## Tuning the mean nearest-neighbour distance of Li3Ti8O16 (P-4m2) through the strain along [001] under uniaxial stress

To find the strain along [001] under uniaxial stress at which Li3Ti8O16 (P-4m2) has a mean nearest-neighbour distance of 1.9650 Å, within 0.0005 Å, a series of PBEsol calculations was run in VASP. Runs can be performed at -1.5, 0, +1.5 and +3 %, and at no settings in between.

The first run, at −1.5 %, gives 1.9621 Å.
At this point the result is too low. It is known that stretching a crystal usually moves its atoms apart. This points the search toward +1.5 %, where the value is 1.9683 Å.
A straight line through the last two runs reaches the target at about −0.1 %. The nearest available setting is 0 %, which gives 1.9650 Å.
The result lies within the tolerance, and the search is complete after three runs.